Selecting from crystals of three elements by refractive index

We seek, among 14 crystals of three elements, a crystal with a refractive index of 1.547. A deviation of 0.030 is accepted. Each candidate is calculated separately with r2SCAN, using the unnamed plane-wave code. We begin with known results. Earlier calculations provide the band gap of each candidate, as listed below.

| candidate | band gap (eV) |
|---|---|
| KMgP (P4/nmm) | 2.3 |
| Sc2Ge2O7 (C2/m) | 5.1 |
| CaMg5N4 (C2) | 1.6 |
| BaSr2O3 (Cmcm) | 3.2 |
| ScAlO3 (Cm) | 3.6 |
| NbSbO4 (Pna2_1) | 3.0 |
| Li4HN (I4_1/a) | 2.5 |
| KClO3 (R3m) | 5.5 |
| BaZnF4 (Cmc2_1) | 5.4 |
| ZrSiO4 (P2_1/c) | 3.1 |
| MgNb2O6 (C2/m) | 4.4 |
| AgBF4 (Cmcm) | 3.7 |
| HfSn3O8 (P-42m) | 2.5 |
| HfTi3O8 (Amm2) | 3.3 |

The choice is guided by a trend. For crystals of three elements, those with a larger band gap mostly show a lower refractive index.

1. A first calculation, for ScAlO3, gives a refractive index of 1.930.
2. The result lies above the target. We therefore turn to a crystal with a larger band gap: BaZnF4, at 5.4 eV. Its value is 1.552.

This crystal meets the requirement, and the search ends.